### A search over the biaxial strain in the (10-10) plane for a chosen in-plane stress of TaMo2N3 (P-3m1)

At which biaxial strain in the (10-10) plane does the in-plane stress of TaMo2N3 (P-3m1) reach -10.32 GPa, within 1.00 GPa? We answer this with a series of PBEsol calculations in the unnamed plane-wave code. Runs were possible at -1.5, -0.75, +0.75 and +1.5 % and at no other settings, which limits the question to these points.

At +0.75 %, the initial run gives 5.28 GPa. The value so far was too high. Because more stretching needs more tensile stress, the next run used -0.75 %, which gave -5.38 GPa. Drawing a straight line through the last two results places the target near -1.45 %. The run at -1.5 %, the nearest possible setting, gives -11.01 GPa. With -11.01 GPa at -1.5 %, the target of -10.32 GPa is met, and the search ends after three runs.